# The share of Br replaced by Cl needed for a set refractive index of MgBr2 (CdI2 type)

At which share of Br replaced by Cl does the refractive index of MgBr2 (CdI2 type) reach 1.701, within 0.008? Answered by PBE+D3(BJ) calculations in VASP. Runs are possible only at 0, 25, 75 and 100 %.

Run 1, at 0 %, gives 1.853.

Since the first run already sat at an end of the range and came out too high, the search can only move the other way. 25 % gives 1.812.

The last two points, joined by a straight line, give about 93 %. Closest available is 100 %, giving 1.696.

That meets the target of 1.701 within tolerance after three runs. Search complete.

The runs described above are listed below in the order they were made.

```
share replaced (%)  long-wavelength refractive index
0                                              1.853
25                                             1.812
100                                            1.696
```